This search fixes the biaxial strain in the (001) plane for which LaTiO3 (Pnma) reaches an in-plane stress of −2.085 GPa, give or take 0.400 GPa. Calculations: PBEsol, VASP 6.6.1. The setup allows runs at -1.5, -0.75, +0.75 and +1.5 % and at no other settings.

We start at +1.5 % and get 3.704 GPa. The current value is too high. Because more stretching needs more tensile stress, the search continues with −0.75 % and gets −1.880 GPa. That lies close enough to −2.085 GPa, and the search ends after two runs.